# SiCO4 (P2): band gap against biaxial strain in the (001) plane

Target: a band gap of 6.33 eV for SiCO4 (P2), within 0.03 eV. The biaxial strain in the (001) plane is varied in PBEsol+D3(BJ) runs with SIESTA. The geometries used here were relaxed with PBEsol beforehand. Calculations can be done at 0, +1.5, +3 and +4.5 % and at no other settings.

The first run, at +3 %, gives 6.13 eV.

That is too low, and one run does not show which way to go, so a second run follows at +4.5 %: 5.91 eV.

The linear estimate from the last two runs is about +1.6 %, so the next run is at +1.5 %, the nearest setting: 6.33 eV.

That is close enough to the target of 6.33 eV, and the search stops after three runs.